**Searching crystals of space group P3m1 that contain sulfur for a target band gap**

Which of 9 crystals of space group P3m1 that contain sulfur has a band gap of 1.8 eV, within 0.1 eV? We calculate the band gap with LDA in SIESTA, one candidate after another. For the structures, we rely on a prior relaxation with PBE.

The mean atomic mass of each candidate is already known and appears in the following table.

```
candidate   mean atomic mass (u)
Cd8Te3Se4S                101.88
MgCd2SeS2                  65.37
ZnCd2SeS2                  72.22
Hg2SeS                    128.05
MnZn4S5                    47.68
CsLiS2                     50.99
Mg8Te3Se4S                 57.82
MgCdS2                     50.21
Zn2CdS3                    56.56
```

For crystals of space group P3m1 that contain sulfur, earlier results link a higher mean atomic mass to a mostly smaller band gap, and the search relies on this link. For the first candidate, Zn2CdS3, the calculation yields 1.3 eV. Since the result is too low, the next candidate has a lower mean atomic mass. We choose MgCdS2 (50.21 u) and obtain 1.8 eV. This crystal is the one the search looks for, so it ends here.